Here we search 13 crystals that contain tin for a mean nearest-neighbour distance of 1.907 Å, to within 0.020 Å. Each candidate is calculated in turn with rigid-ion Morse, using LAMMPS. Already known for all candidates is the mean atomic mass, listed below.

| candidate | mean atomic mass (u) |
|---|---|
| BaSrZrSnO6 (P4mm) | 53.1 |
| SnO2 (Fddd) | 50.2 |
| Zn4Si2GeSnO12 (R3) | 35.1 |
| Ti2GeSnO8 (Immm) | 34.6 |
| TiSiSn2O8 (P3m1) | 36.8 |
| Sr3Zr2SnO9 (P4/mmm) | 47.2 |
| GeSn3O8 (R3m) | 46.4 |
| BaSnO3 (P6_3/mmc) | 60.8 |
| Mg2GeSnO6 (Cm) | 33.6 |
| Ti2Sn3O10 (P4_2/mnm) | 40.8 |
| TiGe2SnO8 (Cmm2) | 36.7 |
| SnSiO4 (P2_1/c) | 35.1 |
| LiAlSn2O6 (Pmm2) | 36.7 |

Earlier results for crystals that contain tin show that those with a higher mean atomic mass mostly have a larger mean nearest-neighbour distance, which helps guide the choice.

The first candidate is Ti2Sn3O10, with a mean nearest-neighbour distance of 1.984 Å. That is too high, so a crystal with a lower mean atomic mass is next: TiGe2SnO8, whose mean atomic mass is 36.7 u. It gives 1.919 Å. That matches 1.907 Å closely enough, so this crystal is the one.